**Searching films that contain tellurium for a given electron affinity**

Which of 9 films that contain tellurium has an electron affinity of 3.49 eV, within 0.03 eV? The electron affinity was calculated for one candidate at a time with WC in Quantum ESPRESSO 7.5. The geometries were taken from an earlier relaxation performed with PBE. The following table lists the band gap of each candidate, taken from earlier calculations.

| candidate | crystal structure | film | band gap (eV) |
|---|---|---|---|
| MgCd2Te3(11-20) | P3m1 | 9.3 Å | 1.66 |
| PtTe2(10-10) | CdI2 type | 3.5 Å | 0.41 |
| Al4TeSeC2(11-20) | – | 7 Å, Se at the surface | 0.90 |
| Al2TeC(11-20) | – | 7 Å, Te at the surface | 0.78 |
| CdPbTeSe(11-20) | R3m | 8.7 Å | 1.59 |
| Cd2HgTe3(100) | I-4m2 | 9.4 Å | 0.99 |
| MgTe(10-10) | wurtzite | 12.0 Å | 2.35 |
| SnPbTeS(010) | Cm | 6.6 Å | 0.46 |
| Bi2Sb2Te3Se3(010) | Cm | 8.4 Å | 1.08 |

Within films that contain tellurium, the band gap and the electron affinity have mostly moved in opposite directions in earlier results, those with a larger band gap having a smaller electron affinity. The next candidate is chosen accordingly. The value obtained for Bi2Sb2Te3Se3(010), the starting candidate, is 4.14 eV. The value lies above the target. MgTe(10-10), whose band gap is larger at 2.35 eV, is therefore calculated next and gives 3.50 eV. This is the crystal that was looked for, and the search concludes after two runs.